This section locates the biaxial strain in the (0001) plane at which the calculated in-plane stress of Si3Ge (R3m) equals -4.804 GPa, within 0.400 GPa. All runs use MACE-MPA-0 in MACE 0.3.16. Only the settings -2.4, -1.2, +1.2 and +2.4 % are admissible for the calculations.

At +2.4 %, the initial calculation yields 3.948 GPa.

The value obtained so far is too high. It is known that more stretching needs more tensile stress, so the search moves to -1.2 % and obtains -2.306 GPa.

The last two results, joined by a straight line, meet the target at roughly -2.6 %. At -2.4 %, the nearest setting, the calculation yields -4.798 GPa.

No further adjustment is required, as this result meets the tolerance.